At what pressure does Ba2TiSnO6 (P4/mmm) have a volume per atom of 13.19 Å³, within 0.04 Å³? Rigid-ion Morse runs in LAMMPS are used to find out. The available settings are 0, 3, 6, 9 and 12 GPa, and nothing in between can be run.

At 0 GPa, the first result is 13.44 Å³. Because pressure lowers the volume per atom, a value that is too high calls for a move toward 6 GPa. There the result is 12.98 Å³. By a linear estimate, the target lies near 3.3 GPa. The next run uses the nearest setting, 3 GPa, and returns 13.20 Å³. That is within the tolerance of the target, so the search ends.

Every run mentioned so far is collected in the following table, first to last.

```json
[
  {"pressure (GPa)": 0, "volume per atom (Å³)": 13.44},
  {"pressure (GPa)": 6, "volume per atom (Å³)": 12.98},
  {"pressure (GPa)": 3, "volume per atom (Å³)": 13.20}
]
```